Biaxial strain in the (0001) plane as a control on the mean nearest-neighbour distance of ZrSiC2 (P3m1)

The task was to find the biaxial strain in the (0001) plane that brought the mean nearest-neighbour distance of ZrSiC2 (P3m1) to 1.977 Å, within 0.001 Å. Calculations were done with PBEsol in the unnamed code. The search was limited to the settings for which runs were possible, namely -1.6, -0.8, 0, +0.8 and +1.6 %.

The search began at 0 %, with a result of 1.981 Å. −1.6 % came next and gave 1.974 Å. It was chosen because the value had been too high and stretching a crystal usually moves its atoms apart. From a straight line through the last two points, the target lay at about −0.91 %. The run at −0.8 %, the nearest setting, gave 1.978 Å. That result lay close enough to the target of 1.977 Å, so no further runs were made.

For reference, the table gives every run in the order it was made.

| strain (%) | mean nearest-neighbour distance (Å) |
|---|---|
| 0 | 1.981 |
| −1.6 | 1.974 |
| −0.8 | 1.978 |